This search looks for the biaxial strain in the (100) plane at which the mean nearest-neighbour distance of MgGeN2 (Pna2_1) equals 1.9250 Å within 0.0010 Å. Each run is a PET-MAD-S 1.6 calculation in UPET 0.3.1. The workflow only runs at a fixed set of settings, so I can choose among 0, +1, +2 and +3 % and no other values.

My first run is at 0 % and gives 1.9108 Å.

The value so far is too low. Since stretching a crystal usually moves its atoms apart, I moved to +1 %, which gave 1.9181 Å.

The straight line through the last two results crosses the target at about +1.9 %. At the nearest setting, +2 %, I get 1.9246 Å.

This result is close enough to the target of 1.9250 Å, and I end the search after three runs.

The table below lists every run described above, in the order I made them.

| strain (%) | mean nearest-neighbour distance (Å) |
|---|---|
| 0 | 1.9108 |
| 1 | 1.9181 |
| 2 | 1.9246 |